I look among 8 crystals of three elements for one with an effective electron mass of 1.011 mₑ, to within 0.030 mₑ. Each candidate is calculated in turn with GLLB-SC in GPAW 26.7.0. Structure relaxation was done earlier, with PBE. For each candidate the minimum direct gap is already known from earlier calculations, as follows.

| candidate | minimum direct gap (eV) |
|---|---|
| NaTaO3 (R-3) | 7.396 |
| Sc2GeS4 (I-4m2) | 1.679 |
| KInTe2 (I4/mcm) | 2.124 |
| YScO3 (P6_3/mmc) | 6.301 |
| ZnCd2Se3 (I-4m2) | 1.423 |
| B6PN5 (Cm) | 2.832 |
| Si2GeC3 (P6_3mc) | 4.470 |
| Si4SnC5 (Cm) | 2.377 |

In earlier results for crystals of three elements, minimum direct gaps and effective electron masses mostly rise together, a larger minimum direct gap with a larger effective electron mass. That guides which candidate I try.

First candidate: Si2GeC3. Its effective electron mass comes out as 0.468 mₑ.

Below target, so I go to YScO3, with a larger minimum direct gap of 6.301 eV, and get 1.006 mₑ.

This is the crystal sought. Search finished after two runs.